This section describes a search over 14 crystals that contain aluminium. The target is a density of 8.55 g/cm³, with a tolerance of 0.30 g/cm³, and each density is computed with PBEsol in GPAW 26.7.0, one candidate at a time. We start from the known mean atomic mass of each candidate, listed here.

| candidate | structure | mean atomic mass (u) |
|---|---|---|
| ZnAl2SiN4 | Pm | 25 |
| AlAgAu | R3m | 111 |
| LaAl2BiO6 | I-42m | 50 |
| Al2CuAuSe4 | I-4 | 79 |
| AlInNi2Cu2 | P3m1 | 64 |
| AlGaIr2 | P4/mmm | 120 |
| V2AlC | P6_3/mmc | 35 |
| YAlO3 | Pnma | 33 |
| AlPtMo6 | P-4m2 | 100 |
| Y2AlSi2 | Immm | 52 |
| Al4Co3Ni | Im-3m | 43 |
| Al9NiAgIr | P4mm | 50 |
| TiTaAlRu | Pmmm | 89 |
| ScZr2Hf2AlN2 | P3m1 | 80 |

For crystals that contain aluminium, earlier calculations show that the density is mostly higher where the mean atomic mass is higher. We made use of this trend when choosing candidates.

First we calculate Y2AlSi2 and obtain 4.37 g/cm³. Too low, so we move to a higher mean atomic mass. The candidate TiTaAlRu has 89 u and gives 9.76 g/cm³. A linear estimate from the last two results gives a mean atomic mass of about 81 u. The closest remaining candidate is ScZr2Hf2AlN2, at 80 u. It gives 7.97 g/cm³. The search is stopped at this point. Taken together, the results and the search rule place the mean atomic mass of the wanted crystal between 80 u and 89 u, with 8.55 g/cm³ as the aim. No untried candidate has a mean atomic mass inside that interval. The nearest value we obtained was 7.97 g/cm³, for ScZr2Hf2AlN2.